# Finding the strain along [010] under uniaxial stress at which AlCuBr2Cl2 (Cm) has a desired mean nearest-neighbour distance

Using VASP with PBE+D3(BJ), we searched for the strain along [010] under uniaxial stress that brought the mean nearest-neighbour distance of AlCuBr2Cl2 (Cm) to 2.4047 Å, within a tolerance of 0.0010 Å. Only the settings -2, -1, 0, +1 and +2 % were available for the calculations.

At -1 %, the initial run resulted in 2.3999 Å. As the value lay below the target and its dependence on the setting was not yet known, a second point at 0 % was calculated. It gave 2.3948 Å. A linear estimate based on the last two runs gave about -1.9 %, and the next calculation was made at the nearest setting, -2 %. It gave 2.4040 Å. The target of 2.4047 Å was thus met within the tolerance, and no further runs were made.

For reference, the complete set of runs is tabulated below in the order of execution.

```
strain (%)  mean nearest-neighbour distance (Å)
-1                                       2.3999
0                                        2.3948
-2                                       2.4040
```